# Finding the biaxial strain in the (0001) plane that gives MgS (P3m1) a chosen birefringence

Calculations with r2SCAN in the unnamed code are used to find at which biaxial strain in the (0001) plane the birefringence of MgS (P3m1) equals 0.0050, within 0.0005. Calculations are available only at -1, 0, +1 and +2 %.

At +2 %, the first calculation gives -0.0013.
At the first setting, which lies at the edge of the range, the value was too low. The search continues on the only side left, with 0 %, and the result is 0.0052.
This meets the target of 0.0050 within the tolerance, which ends the search.
To hit exactly 0.0050, interpolation between the runs suggests a setting of about +0.06 %.